### Search of crystals that contain yttrium for a wanted mean nearest-neighbour distance

Which of these 11 crystals that contain yttrium has a mean nearest-neighbour distance of 2.286 Å, give or take 0.030 Å? One candidate at a time, MACE-MPA-0 calculations in MACE 0.3.16 answer that. Already known for every crystal is the mean atomic mass, given in the table below.

| candidate | mean atomic mass (u) |
|---|---|
| YCo3Ni2 (Cmmm) | 63.8 |
| LaYScAlO6 (I-4) | 39.6 |
| YAlInN3 (P3m1) | 45.5 |
| LaYAu2O4 (P-3m1) | 85.7 |
| YAl4N5 (C2/m) | 26.7 |
| YZnAlPd (F-43m) | 71.9 |
| YGaIn2O6 (R3) | 48.4 |
| Y2TaNbO8 (P-4m2) | 48.3 |
| LaYRu6Sn4 (P6/mmm) | 109.1 |
| GdYV2O8 (I-4m2) | 39.7 |
| Y4BiSb3 (Pm-3m) | 116.2 |

For crystals that contain yttrium, earlier results suggest that a higher mean atomic mass usually comes with a larger mean nearest-neighbour distance, so the choice follows that trend. A first run on LaYScAlO6 yields 2.027 Å. The value falls short, so the choice falls on YCo3Ni2, which has a higher mean atomic mass of 63.8 u. It gives 2.464 Å. A straight line through the last two results puts the target at a mean atomic mass of about 53.9 u. Of those left, YGaIn2O6 comes nearest (48.4 u), and it gives 2.085 Å. So the search ends without a match. Going by the results so far and the rule that guided the search, the crystal we want should have a mean atomic mass between 48.4 u and 63.8 u, but none of the untried candidates lies in that window. The closest I got was YCo3Ni2, at 2.464 Å.